Exercise: at which biaxial strain in the (0001) plane does the density of V2WMoS8 (P-6m2) reach 4.94 g/cm³, within 0.01 g/cm³? We answer this with calculations using rev-vdW-DF2 in VASP 6.6.1. The runs can be done at -1.5, -0.75, 0, +0.75 and +1.5 %. No other settings are possible.

We start at 0 %. The result is 5.05 g/cm³.

The value so far is too high. We know that stretching a crystal usually lowers its density. So the next setting is +0.75 %, on the side this points to. It gives 4.99 g/cm³.

A linear estimate from the last two runs gives about +1.38 %. The nearest available setting is +1.5 %. There we get 4.94 g/cm³.

This value is close enough to the target of 4.94 g/cm³. The search stops here.